The question was at which biaxial strain in the (001) plane the density of Sn5SeS4 (Immm) would come to 5.392 g/cm³, with a tolerance of 0.010 g/cm³. Calculations with PET-MAD-S 1.6 in UPET 0.3.1 were used to answer it. Runs were limited to -2, -1, 0, +1 and +2 %, and the answer was sought among these settings only.

Starting at 0 %, the calculation returned 5.261 g/cm³.

The next setting followed from physics: stretching a crystal usually lowers its density. As the value was too low, we ran −2 %, which gave 5.389 g/cm³.

That result was close enough to 5.392 g/cm³, so the search stopped after two runs.